# Screening crystals that contain selenium for a target Fermi velocity

The task was to identify which of 16 crystals that contain selenium has a Fermi velocity of 2.610 ×10⁵ m/s within 0.200 ×10⁵ m/s. The Fermi velocity was computed successively for individual candidates with PBE in FLEUR MaX-R8.1. Prior to these calculations, the geometries were relaxed with PBEsol.

The candidates and their previously known mean atomic mass are as follows.

```
candidate         mean atomic mass (u)
AuSbSeS (Amm2)                  107.44
NaVSe2 (R-3m)                    57.97
HgPbTeSe (R3m)                  153.59
Cr2SeO (R-3m)                    49.74
Hg2TeSe (P4/mmm)                151.94
Gd2PSe (R-3m)                   106.11
SrTaSe2 (P-6m2)                 106.63
AuBiSeO (R3m)                   125.23
Cd2TeSe (P4/mmm)                107.85
ZnSe (rock salt)                 72.18
CrSe (NiAs type)                 65.48
VSe (NiAs type)                  64.96
Fe2TeSe (P-6m2)                  79.57
CrCuTeSe (P3m1)                  80.53
Cd2TeSe (R-3m)                  107.85
V2PSe (P-6m2)                    52.96
```

The choice of candidates was guided by earlier results for crystals that contain selenium, in which a higher mean atomic mass mostly goes with a higher Fermi velocity.

We began with HgPbTeSe, for which the Fermi velocity is 5.879 ×10⁵ m/s. To lower the result, we selected a crystal with a lower mean atomic mass: CrCuTeSe, at 80.53 u. Its calculation yields 3.274 ×10⁵ m/s. Linear estimation from the two most recent results points to a mean atomic mass of about 61.91 u. Among the remaining crystals, VSe, with 64.96 u, is closest and gave 2.657 ×10⁵ m/s. This agrees with the target of 2.610 ×10⁵ m/s within the tolerance, so this crystal is the one sought, identified after three runs.